I wanted to know at which volume per atom the pressure of CuO (zinc blende) would come to -9.4 GPa, within 0.5 GPa. This was worked out with PBEsol calculations in VASP 6.6.1. We were able to run the calculations at 11.848, 12.1, 12.352, 12.857, 13.109 and 13.361 Å³ and at no other settings.

I started at 12.1 Å³, which gave -11.4 GPa. At this point the value was too low. From physics, a smaller volume means a higher pressure. Following this, 11.848 Å³ was run next and gave -9.2 GPa. This result was close enough to the target of -9.4 GPa, and the search was stopped after two runs. From an interpolation between the runs, exactly -9.4 GPa would be reached at about 11.871 Å³.